The question was which of these 13 crystals that contain gallium has a minimum direct gap of 2.835 eV, give or take 0.090 eV. I ran the candidates one by one with PBE in CP2K 2026.2. Before these runs, the structures were relaxed with a different method, PBEsol. These are the known mean atomic masses of the candidates:

| candidate | structure | mean atomic mass (u) |
|---|---|---|
| Sc3Al2GaN6 | Cm | 29 |
| YAlGa2N4 | Pm | 39 |
| AlGa4As5 | R3m | 68 |
| GaIn3As2P2 | Cm | 78 |
| GaAlP2 | I-42d | 40 |
| Ga5InN6 | Cm | 46 |
| YAlGa2N4 | P3m1 | 39 |
| Ga5As2P3 | Imm2 | 59 |
| GaAgSeS | I2_12_12_1 | 72 |
| Ga3InO6 | R3 | 42 |
| Lu4ScAl2GaO12 | R3 | 53 |
| Y2ScGaN4 | R-3m | 44 |
| Ga2AsP | Cm | 61 |

For crystals that contain gallium, earlier results show a clear trend. A higher mean atomic mass usually means a smaller minimum direct gap. So I picked candidates with that in mind.

GaIn3As2P2 came first, with a result of 0.204 eV. The result was below the target. So I went to a lower mean atomic mass and chose YAlGa2N4 (Pm) (39 u). That gave 1.885 eV. Too low. Next was Sc3Al2GaN6, with a lower mean atomic mass of 29 u. The result was 2.861 eV. That matches 2.835 eV within the tolerance. This is the one. It took three runs.